Question: which of 10 crystals that contain tin has a minimum direct gap of 0.9 eV, within 0.1 eV? The minimum direct gap is calculated for one candidate at a time, with rVV10 in VASP 6.6.1. Relaxation of the structures was done separately, with r2SCAN, before the runs listed here. Candidates with their known mean atomic mass:

```
candidate,structure,mean atomic mass (u)
HfSnO4,P2_1/c,60.2
BaMgSn2O6,P4/mmm,49.5
Sr2ZrSnO6,I4/m,48.1
Cd2SnO4,Imma,58.2
Zn2SnO4,Imma,44.8
Ba2SnPbO6,I4/m,69.7
SnSiO4,P2_1/c,35.1
Si3Sn,Pmn2_1,50.7
Sr2TiSnO6,Fm-3m,43.8
Mg2SnO4,Imma,33.0
```

Earlier results for crystals that contain tin show that those with a higher mean atomic mass mostly have a smaller minimum direct gap. This guides the choice.

Run 1 is Si3Sn. Result: 0.3 eV.

The result is below target. Next comes Zn2SnO4, whose mean atomic mass is lower at 44.8 u, and it gives 0.9 eV.

It meets the target of 0.9 eV. This is the crystal sought.